# Finding the biaxial strain in the (0001) plane at which HfSeS (P3m1) reaches a target volume per atom

To find the biaxial strain in the (0001) plane that brings the volume per atom of HfSeS (P3m1) to 23.225 Å³ (tolerance 0.030 Å³), we ran a series of PBE+D3(BJ) calculations in VASP. Within this study, runs can be made at 0, +0.5, +1 and +1.5 % and at no other setting.

We started at 0 %, which gives 22.856 Å³. At this stage the result was too low. It is known that stretching a crystal usually gives it more volume, so +1 % was chosen next, giving 23.223 Å³. Since this result is within the tolerance, no further runs were needed. In total, the search took two runs.